At which biaxial strain in the (0001) plane does the strain normal to the plane of TiAs (P6_3/mmc) come to 0.912 %, within 0.200 %? This question is answered here with PBE calculations in GPAW. Only the settings -2, -1, +1 and +2 % were available for the runs.

At +1 %, the first calculation gives −0.894 %. It is known that a crystal that is stretched in a plane usually gets thinner across it. As the current value was too low, this pointed towards −1 %, and that run returned 0.938 %. This is close enough to the target of 0.912 %, so the search ended after two runs.